Searching crystals of space group P-42m for a target mean nearest-neighbour distance

Which of these 8 crystals of space group P-42m has a mean nearest-neighbour distance of 1.900 Å, within 0.010 Å? I calculate the mean nearest-neighbour distance one candidate at a time, with PBEsol in the unnamed plane-wave code.

The table gives the known mean atomic mass of every candidate.

\begin{tabular}{lr}
\hline
candidate & mean atomic mass (u) \\
\hline
FeCuSe2 & 69.33 \\
Sc2Ga5InN8 & 41.59 \\
InAuO & 109.26 \\
Ga5InAs2N8 & 45.33 \\
Al2CdTe4 & 96.68 \\
HfTi3O8 & 37.51 \\
InAgO & 79.56 \\
InCuO & 64.79 \\
\hline
\end{tabular}

Previous results for crystals of space group P-42m link mean atomic mass and mean nearest-neighbour distance. Those with a higher mean atomic mass mostly have a larger mean nearest-neighbour distance, and I choose on that basis.

The first calculation, for Al2CdTe4, gives 2.669 Å. The result is above the target, so the next pick has a lower mean atomic mass. That is HfTi3O8, with 37.51 u, and it gives 1.902 Å. That matches 1.900 Å, so the search ends here.